Question: at which biaxial strain in the (11-20) plane does the volume per atom of Sc2TiBiO6 (R3) reach 12.595 Å³, within 0.010 Å³? Calculations with PBEsol in VASP are used to answer it. Runs are possible only at the following settings: 0, +0.8, +1.6 and +2.4 %.

Run 1 is made at +0.8 %. Result: 12.407 Å³. The current value is too low. Since stretching a crystal usually gives it more volume, the next run moves to +2.4 %, which gives 12.602 Å³. This meets the target of 12.595 Å³ within the tolerance, and the search is complete after two runs. By interpolation, the value would equal 12.595 Å³ exactly at about +2.343 %.